Density of Si3SnO8 (C2/m) as a function of share of Si replaced by Hf

At what share of Si replaced by Hf is the density of Si3SnO8 (C2/m) equal to 6.45 g/cm³, within 0.20 g/cm³? SevenNet-l3i5 calculations in SevenNet 0.13.0 give the answer. Calculations can be done at 0, 33.3, 66.7 and 100 % and at no other setting.

Starting at 0 % gives 5.08 g/cm³. Starting at the extreme setting left a value that is too low. Every remaining setting lies on one side. The next run uses 66.7 % and gives 7.67 g/cm³. The last two results, joined by a straight line, hit the target at about 35 %. A run at 33.3 %, the nearest setting, gives 6.56 g/cm³. This is within the tolerance of the target, so the search ends.